Finding the biaxial strain in its plane that gives Mo4Se7S (single layer) the wanted minimum direct gap

At which biaxial strain in its plane does the minimum direct gap of Mo4Se7S (single layer) reach 1.571 eV, within 0.005 eV? We answer this with calculations using PBEsol in GPAW. The available settings are -1, 0, +1 and +2 %, and runs can only be done at these values.

We start at 0 % and get 1.559 eV. That is too low, and one run alone does not tell us which way to go, so we make a second run at -1 %. It gives 1.571 eV. That is close enough to the target of 1.571 eV, so the search stops here after two runs.